## Picking one of the point defects in crystals that contain lithium by its defect formation energy

Which of 11 point defects in crystals that contain lithium has a defect formation energy of 0.72 eV, within 0.10 eV? The defect formation energy is computed one candidate at a time with PET-OMat-S in UPET. Previous calculations provide the outward shift of the neighbours for each candidate, listed below.

```
candidate    crystal structure                                                                         defect  mean outward shift of neighbours (Å)
Li4PbSe2I2              P4/mmm                                            Pb-on-Se antisite, cell of 36 atoms                                 0.190
KLiHfN2                  P-4m2                                                   Li vacancy, cell of 29 atoms                                 0.113
BaLiAgGeSe4                I-4                                            Se-on-Ge antisite, cell of 32 atoms                                 0.154
LiCo2                 P6_3/mmc                              Li-on-Co antisite (site 1 of 2), cell of 36 atoms                                 0.061
Li6BiSb                   R-3m  Bi-on-Sb antisite, −0.5% biaxial strain in the (0001) plane, cell of 32 atoms                                 0.030
LiNbO3                     R-3                                            Nb-on-Li antisite, cell of 40 atoms                                −0.083
LiBiO3                     R-3                                                   Bi vacancy, cell of 39 atoms                                 0.332
LiFeAs                  P4/nmm                                                   Fe vacancy, cell of 23 atoms                                −0.117
LiGaPd2                Heusler                                            Pd-on-Li antisite, cell of 32 atoms                                 0.072
Li6BrClO2               P4/mmm                                            Cl-on-Br antisite, cell of 40 atoms                                −0.027
LiScSn            half-Heusler                                            Sc-on-Sn antisite, cell of 24 atoms                                 0.102
```

Earlier results for point defects in crystals that contain lithium show that a larger outward shift of the neighbours mostly goes with a higher defect formation energy, which guides the choice here.

The Li vacancy in KLiHfN2 goes first and gives a defect formation energy of 2.39 eV. Too high. A smaller outward shift of the neighbours should help, so the Bi-on-Sb antisite in Li6BiSb (0.030 Å) comes next and yields 0.47 eV. By a linear estimate the target needs an outward shift of the neighbours of about 0.041 Å. I ran the Li-on-Co antisite in LiCo2 (0.061 Å), the nearest remaining, and got 0.67 eV. This crystal fits, so the search stops.